**AuRhPb4 (I422): setting the mean nearest-neighbour distance by biaxial strain in the (001) plane**

At which biaxial strain in the (001) plane does the mean nearest-neighbour distance of AuRhPb4 (I422) reach 3.0055 Å, within 0.0005 Å? Calculations with PBE in Quantum ESPRESSO answer this. At settings other than -1, 0, +1 and +2 %, no runs can be done.

Starting at +1 % yields 3.0107 Å.

The value so far is too high. Since stretching a crystal usually moves its atoms apart, the next run moves to 0 %, which gives 3.0072 Å.

Right direction, but short of the target. Going on to -1 % gives 3.0053 Å.

This falls within the tolerance, so the search for 3.0055 Å ends with three runs.

By interpolation, the setting for exactly 3.0055 Å is roughly -0.89 %.